The target is a substitution energy of 5.6 eV, with a tolerance of 0.4 eV. There are 11 point defects in crystals that contain oxygen to choose from. Each substitution energy comes from a SevenNet-l3i5 calculation in SevenNet.

Previously calculated values of the change in volume per atom are shown below. Each row is one candidate.

| candidate | crystal structure | defect | change in volume (%) |
|---|---|---|---|
| Ba2Hg3Pd7O14 | C2/m | Pt-doped, cell of 26 atoms | 0.4 |
| GdO | zinc blende | La-doped, cell of 32 atoms | -1.4 |
| GaBO3 | R-3c | Zn-doped, cell of 40 atoms | 2.5 |
| Bi2SO2 | I4/mmm | Cl-doped, cell of 25 atoms | 5.2 |
| CdO | rock salt | Br-doped, cell of 32 atoms | 4.4 |
| HfSiO4 | I4_1/amd | As-doped, cell of 36 atoms | 4.0 |
| Sr3Ti2SnO9 | P4/mmm | N-doped, cell of 30 atoms | 0.7 |
| PbO2 | Pa-3 | Sb-doped, cell of 24 atoms | -2.3 |
| Y3BiO3 | C2/m | P-doped, cell of 28 atoms | 2.7 |
| MgO | rock salt | As-doped, cell of 54 atoms | 5.0 |
| AlGaO3 | Cm | Cd-doped, cell of 30 atoms | 3.6 |

Earlier results for point defects in crystals that contain oxygen show a trend. Those with a larger change in volume per atom mostly have a higher substitution energy. This trend guides the choice of candidates.

1. Candidate one is As-doped MgO. Its calculated substitution energy is 9.2 eV.
2. The value exceeds the target. The search moves to a smaller change in volume per atom. Zn-doped GaBO3 has 2.5 % and gives 5.6 eV.

This crystal reaches 5.6 eV within the tolerance. The search stops here.